Among 13 crystals of space group R-3c, one is sought with a band gap of 0.81 eV, within 0.20 eV. Since each band gap must be calculated with PBEsol in GPAW, the candidates are taken one by one. All structures were first relaxed with PBE, and the calculations were then performed on them. The table below lists the candidates together with their mean atomic mass, which is already known.

```
candidate  mean atomic mass (u)
Bi2O3                        93
TaCuO3                       58
CuBiO3                       64
GaF3                         32
Sr3ZnPtO6                    56
Sc2O3                        28
AlF3                         21
NbCuO3                       41
NbAl5                        38
In2S3                        65
InF3                         43
Tl2O3                        91
CaCO3                        20
```

In earlier results for crystals of space group R-3c, the mean atomic mass and the band gap mostly move in opposite directions: a higher mean atomic mass goes with a smaller band gap. This is used to select the next candidate.

The calculation for InF3, the first candidate, yields 3.88 eV. This is too high, so a crystal with a higher mean atomic mass is chosen next: CuBiO3, with a mean atomic mass of 64 u. It gives 0.00 eV. From the last two results, a linear estimate places the target near a mean atomic mass of 60 u. TaCuO3, with 58 u, is the nearest candidate left and gives 0.70 eV. The result falls within the tolerance, and the search among the crystals stops here after three runs.